Pressure required for a target lattice parameter a in MgTi2O4 (spinel)

Calculations with SCAN in VASP 6.6.1 determine the pressure at which MgTi2O4 (spinel) has a lattice parameter a of 8.3204 Å, to within 0.0060 Å. The available settings are limited to 0, 2.5, 5 and 10 GPa.

Starting at 0 GPa, the calculation gives 8.4446 Å. The result so far is too high, and pressure usually shortens the lattice parameters. This points to 2.5 GPa, which gives 8.4110 Å.

A straight line through the last two runs reaches the target at about 9.2 GPa. The nearest available setting, 10 GPa, gives 8.3196 Å. The target is 8.3204 Å, and this result is within tolerance. The search ends after three runs.

The following table lists each of the runs above in the order in which they were carried out.

```
pressure (GPa)   a (Å)
0               8.4446
2.5             8.4110
10              8.3196
```